The thickness of a film with (11-20) faces at which the surface energy of AlAgS2 (P3m1) reaches 0.657 J/m², within 0.010 J/m², is sought. It is determined by calculations with PBEsol in VASP. The available settings are restricted to 5.2, 8.7, 12.2 and 15.7 Å.

The search is begun at 12.2 Å, where 0.420 J/m² is found.

As the result is too low and a single run does not indicate the direction, a second calculation is performed at 5.2 Å, yielding 0.655 J/m².

The result agrees with the target, 0.657 J/m², to within the tolerance. The search is therefore stopped.